For 11 crystals that contain tin, the aim is to find one with a band gap of 1.6 eV (tolerance 0.2 eV). The band gap was obtained one candidate at a time, using G0W0@PBE in VASP 6.6.1. The structures used were not relaxed with the present method but had been relaxed earlier with PBEsol.

The known values of mean atomic mass for all candidates are given in the following table.

```
candidate   structure  mean atomic mass (u)
Si2Sn            P3m1                    58
Si2SnO6            C2                    30
HfGeSn2N4          Cm                    68
TiSnO4          F-43m                    38
SnS2            I-42d                    61
SnO2            I-42d                    50
BaTi2SnO6      P4/mmm                    45
SiGeSn2O8        Cmmm                    39
SiSn3O8           R-3                    43
Na2SnAs2S6        P-3                    46
GeSnO3           Amm2                    48
```

The choice was guided by a trend seen in earlier results for crystals that contain tin: a higher mean atomic mass mostly comes with a smaller band gap.

1. A first calculation for SnS2 yields 2.9 eV.
2. The value is too high. A candidate with a higher mean atomic mass, HfGeSn2N4 at 68 u, was calculated next and yields 1.7 eV.

This is therefore the crystal that was being looked for, with the target of 1.6 eV met within tolerance.